Which biaxial strain in the (010) plane gives YScN2 (C2) a mean nearest-neighbour distance of 2.2736 Å, within 0.0020 Å? Calculations with PBEsol, carried out in VASP 6.6.1, settle this. Calculations are available only at -2, -1, 0, +1 and +2 %.

The search begins at 0 %, which yields 2.2767 Å.

Because stretching a crystal usually moves its atoms apart, the search can respond to a value that is too high in a definite way. It continues with -2 %. That run gives 2.2572 Å.

One result at -2 % and one at 0 % lie on either side of the target. An intermediate run at -1 % gives 2.2684 Å.

No available setting meets the target of 2.2736 Å. The results for -1 % and 0 % lie on either side of it. 0 % comes closest, at 2.2767 Å. Linear interpolation places the target near -0.4 %.